Aim: find which of 10 crystals that contain titanium has an effective electron mass of 0.65 mₑ, within 0.03 mₑ. The effective electron mass is calculated with PBEsol in VASP, one candidate at a time.

The band gap of every candidate is known from earlier calculations:

<table>
<tr><th>candidate</th><th>structure</th><th>band gap (eV)</th></tr>
<tr><td>HfTi2Pb3O9</td><td>P-3m1</td><td>2.026</td></tr>
<tr><td>Ti4GeSnO12</td><td>C222</td><td>3.506</td></tr>
<tr><td>Mg2ZrTiO6</td><td>Fm-3m</td><td>1.132</td></tr>
<tr><td>Ti4PdPt3Ge4</td><td>P-43m</td><td>0.872</td></tr>
<tr><td>Ca2TiMnO6</td><td>Fm-3m</td><td>0.728</td></tr>
<tr><td>Ti2Pb3O7</td><td>I4/mmm</td><td>1.421</td></tr>
<tr><td>TiO2</td><td>P3_221</td><td>3.389</td></tr>
<tr><td>TiAlAu</td><td>half-Heusler</td><td>0.725</td></tr>
<tr><td>Ti2Pt2SiGe</td><td>R3m</td><td>0.894</td></tr>
<tr><td>HfTiO4</td><td>I-4m2</td><td>2.252</td></tr>
</table>

The choice uses a trend seen before in crystals that contain titanium. Crystals of this kind with a larger band gap mostly have a larger effective electron mass.

Start with TiO2. The run gives 1.15 mₑ. Above the target. Next candidate: HfTiO4, with a smaller band gap of 2.252 eV. Result: 0.76 mₑ. A straight line through the last two results puts the target at a band gap of about 1.931 eV. Closest among those left is HfTi2Pb3O9 (2.026 eV), which gives 0.66 mₑ. The candidate HfTi2Pb3O9 gives 0.66 mₑ, which meets the target of 0.65 mₑ. The search used three runs.